### Finding the biaxial strain in the (11-20) plane that gives Al2CS (P3m1) a chosen density

We want to find the biaxial strain in the (11-20) plane at which Al2CS (P3m1) has a density of 2.71 g/cm³, give or take 0.01 g/cm³. To get there we run PBEsol calculations in GPAW. Keep in mind that runs are possible only at -2.4, -1.6, -0.8 and 0 %, and at no other setting.

A first run at 0 % gives 2.64 g/cm³. The value so far is too low. We know that stretching a crystal usually lowers its density, so the next setting should be on the side this points to. That is −0.8 %, and it gives 2.68 g/cm³. The linear estimate from the last two runs is about −1.40 %. We take −1.6 %, the nearest setting we have, which gives 2.71 g/cm³. Close enough, so no further runs are needed.